**Candidates for a target Young's modulus among crystals of space group R3m that contain oxygen**

Candidates: 13 crystals of space group R3m that contain oxygen. The Young's modulus of each is calculated in turn with SevenNet-0 in SevenNet until one reaches 45 GPa within 4 GPa.

Candidate volumes per atom from earlier calculations are tabulated below.

| candidate | volume per atom (Å³) |
|---|---|
| CsKZnS2O6 | 16.024 |
| CaZrO2F2 | 12.798 |
| AlGaO3 | 9.868 |
| LiMg2Cd3O8 | 13.157 |
| Mg3CdSiSnO8 | 11.437 |
| Zn2Al2CdO6 | 11.508 |
| BaCaPt3O8 | 14.773 |
| ScZnInO4 | 13.065 |
| CaZnFe4O8 | 11.815 |
| MgAlGa3CdO8 | 11.113 |
| Mg2Zn5CdO8 | 12.903 |
| HfTiCO | 11.238 |
| SmYO2F2 | 14.038 |

Guide for crystals of space group R3m that contain oxygen: a larger volume per atom mostly means a lower Young's modulus, according to earlier results.

The first candidate is SmYO2F2, with a Young's modulus of 144 GPa. Since the value exceeds the target, CsKZnS2O6 is chosen next for its larger volume per atom of 16.024 Å³. Result: 47 GPa. This crystal is the one sought. The search is complete.